## Search for a target basal-plane Drude plasma energy in a set of crystals that contain aluminium

Among 9 crystals that contain aluminium, a crystal with a basal-plane Drude plasma energy of 4.88 eV, within 0.20 eV, is sought. The candidates are calculated individually with PBE in VASP.

Earlier calculations provide the Fermi velocity for every candidate, as given in the following table.

| candidate | structure | mean Fermi velocity (×10⁵ m/s) |
|---|---|---|
| TiAl2Co | R3m | 2.130 |
| AlCoPt | P3m1 | 3.034 |
| AlCo | NiAs type | 3.473 |
| TiAlAs2 | P-4m2 | 2.015 |
| AlWN2 | P3m1 | 2.367 |
| AlP2 | P6/mmm | 11.299 |
| AlCo3 | P-6m2 | 2.943 |
| TiAl2Ag | R3m | 2.900 |
| Al2Ir | P4/mmm | 8.477 |

Among crystals that contain aluminium, a higher Fermi velocity has in earlier results mostly gone together with a higher basal-plane Drude plasma energy. The search makes use of this tendency. Calculation begins with TiAl2Co, which gives 3.77 eV. The last value being too low, AlCoPt follows, with a higher Fermi velocity of 3.034 ×10⁵ m/s. It returns 5.65 eV. From the last two results, a straight line indicates a Fermi velocity of roughly 2.664 ×10⁵ m/s. TiAl2Ag, whose Fermi velocity of 2.900 ×10⁵ m/s is nearest among those left, gives 4.14 eV. Being too low, the last result points to a higher Fermi velocity. AlCo3, with 2.943 ×10⁵ m/s, is calculated next and gives 5.11 eV. Result: no crystal found. Judging by the results so far and the rule that guided the search, the Fermi velocity of the sought crystal is expected to lie between 2.900 ×10⁵ m/s and 2.943 ×10⁵ m/s. No untried candidate lies in this interval. The closest result was 5.11 eV, for AlCo3.